We look for a crystal with a mean nearest-neighbour distance of 1.977 Å, allowing 0.030 Å, among 9 crystals of space group Cmmm. One candidate at a time is calculated with MACE-MPA-0 in MACE 0.3.16.

The following table gives the known mean atomic mass of every candidate.

| candidate | mean atomic mass (u) |
|---|---|
| TaSeO | 92.0 |
| TaTeO | 108.2 |
| ZrSi3O8 | 25.3 |
| ScAlGa2N4 | 33.4 |
| La3TiAl2O9 | 44.2 |
| HfPbO4 | 74.9 |
| TaRu | 141.0 |
| VW | 117.4 |
| Ge3SnO8 | 38.7 |

Earlier data on crystals of space group Cmmm show a tendency that helps here. Those with a higher mean atomic mass mostly also have a larger mean nearest-neighbour distance, and the next candidate is chosen accordingly.

First calculated is ZrSi3O8, and the result is 1.824 Å. The result falls short, and the next choice is La3TiAl2O9, whose mean atomic mass of 44.2 u is higher. It yields 2.060 Å. A straight line through the last two results puts the target at a mean atomic mass of about 37.6 u. Of the candidates left, Ge3SnO8 comes nearest (38.7 u), and it gives 1.927 Å. The search stops here without a result. Applied to the results so far, the rule used in this search narrows the mean atomic mass of the wanted crystal to the interval from 38.7 u to 44.2 u. No untried candidate lies in that interval. The closest computed value is 1.927 Å, which is that of Ge3SnO8.